Using SevenNet with SevenNet-l3i5+D3(BJ), I looked for the biaxial strain in the (100) plane at which the strain normal to the plane of GaIn3N4 (Cm) came to -1.71 %, allowing a deviation of 0.20 %. The set of settings open to calculation was -2.4, -1.2, +1.2 and +2.4 %, and nothing else.

At +1.2 %, the first result was -0.85 %. With the result too high, I used the fact that a crystal that is stretched in a plane usually gets thinner across it to pick the side of the next step. +2.4 % gave -1.72 %. The result was within the tolerance, which ended the search after two runs.